Calculations with r2SCAN+D3(BJ) in VASP are used to find out which pressure brings the minimum direct gap of SiGeO4 (P6_3mc) to 5.43 eV, to within 0.05 eV. Before these calculations, the crystal structures were relaxed with PBEsol, which is another method. No settings other than 0, 5, 10 and 20 GPa can be used in the calculations.

The value at 0 GPa, the first setting tried, is 4.77 eV. Since the first result was too low and it came from the setting at the very end of the range, the search had to move in the only direction left. This led to 5 GPa, which gave 5.15 eV.

The last two results suggest, using a straight line, that the target lies at about 8.7 GPa. The run at 10 GPa, the nearest available setting, gives 5.42 eV. The result is within the tolerance, so the search is complete after three runs.

The following table gathers every run from this section, listed in the order they were made.

```json
[
  {"pressure (GPa)": 0, "minimum direct gap (eV)": 4.77},
  {"pressure (GPa)": 5, "minimum direct gap (eV)": 5.15},
  {"pressure (GPa)": 10, "minimum direct gap (eV)": 5.42}
]
```